A target volume per atom among crystals that contain cadmium

Which of 12 crystals that contain cadmium reaches a volume per atom of 11.95 Å³, within 0.70 Å³, is settled by calculation. With SevenNet-0 in SevenNet, the candidates are treated one at a time.

For every candidate the mean atomic mass is already known, and the table below lists it.

```
candidate,structure,mean atomic mass (u)
Zn4CdO5,Cm,45.39
BaMgCdTeO6,F-43m,49.76
CrCdSe2,R3m,80.59
CdPbTe2,I4/mcm,143.70
Cd2Pb3Se5,C2/m,124.13
ZnCd2CuO4,Pm,52.22
CdSiN2,Pna2_1,42.13
Cd2SeS,P6_3mc,83.96
CdS,rock salt,72.23
MgZn3Cd2O6,C2,45.10
Zn2CdS3,Cmc2_1,56.56
CdSe,zinc blende,95.69
```

In earlier results for crystals that contain cadmium, the crystals whose mean atomic mass is higher mostly have a volume per atom that is larger. This trend guides the choice. Starting with BaMgCdTeO6, we find a volume per atom of 13.13 Å³. The result lies above the target. We therefore turn to a crystal with a lower mean atomic mass, namely MgZn3Cd2O6 (45.10 u), and obtain 13.82 Å³. Against expectation, MgZn3Cd2O6 ends up further from the target. The mean atomic mass is a guide, not a law, and the search continues. To bring the value down, we move to a lower mean atomic mass and take CdSiN2, at 42.13 u. The calculation gives 12.22 Å³. The result meets the target of 11.95 Å³ within the tolerance, and this crystal is the one sought.